At which biaxial strain in the (110) plane does the volume per atom of Ta3Ga2 (P4/mbm) come to 16.35 Å³, within 0.04 Å³? This was determined from PBE calculations in VASP. It should be kept in mind that calculations are possible at -2, -1, 0, +1 and +2 % and at no other settings.

The initial run was done at 0 % and yields 16.75 Å³. The value so far is too high. Since stretching a crystal usually gives it more volume, the next run uses −1 %, which gives 16.55 Å³. A linear estimate from the last two runs puts the target at about −2.0 %. The closest setting available, −2 %, was used and gives 16.35 Å³. With this, the tolerance is satisfied and the search was stopped.